Screening crystals that contain silicon for a target minimum direct gap

The question is which of 13 crystals that contain silicon has a minimum direct gap of 3.96 eV, within 0.20 eV. I calculate the minimum direct gap with PBE in Quantum ESPRESSO, one candidate at a time. Before these calculations, r2SCAN serves to relax the crystal structures. The table below lists the mean atomic mass of each candidate, which is already known.

```
candidate          mean atomic mass (u)
ZnSiN2 (P3m1)                        30
Tl6SiGeF14 (Cmmm)                    72
SiGeSn2O8 (I-4)                      39
SiGeO4 (P-6m2)                       27
SiO2 (Pccn)                          20
HfTiSi2O8 (Pmmm)                     34
ZrSiGe2O8 (Cmmm)                     33
SiGeO4 (P1)                          27
SiGe5 (P3m1)                         65
Si3GeO8 (P-4)                        24
SiGeN2O (P2_1)                       29
SiO2 (P3_221)                        20
CrSi2 (P6_222)                       36
```

Earlier results for crystals that contain silicon show that those with a higher mean atomic mass mostly have a smaller minimum direct gap, and I use that to guide the choice. My first calculation is for SiO2 (Pccn) and gives 5.75 eV. Too high, so I move to a higher mean atomic mass. HfTiSi2O8 has 34 u and comes out at 1.58 eV. Since the result lies below the target, I pick SiGeO4 (P-6m2), whose mean atomic mass is lower at 27 u. It gives 4.31 eV. The value is too high. Next is ZnSiN2, with a higher mean atomic mass of 30 u, and it gives 0.83 eV. That is too low, so I take a crystal with a lower mean atomic mass next: SiGeN2O, whose mean atomic mass is 29 u. It gives 3.95 eV. This meets the target 3.96 eV within the tolerance, and the search ends with this crystal.